## Finding the biaxial strain in the (001) plane that gives TiO2 (I4_1/amd) a target birefringence

Which biaxial strain in the (001) plane brings the birefringence of TiO2 (I4_1/amd) to -0.1266, within 0.0020? The answer is sought with PBEsol in VASP. Calculations are available only at the following settings: -2, -1, 0, +1 and +2 %.

The first run, at 0 %, gives -0.1131. The result exceeds the target. A second run at −1 %, needed to find the direction, yields -0.1212. A straight line through the last two runs reaches the target at about −1.7 %. The nearest available setting is −2 %, which gives -0.1276. This lies within the tolerance of the target, so the search ends after three runs.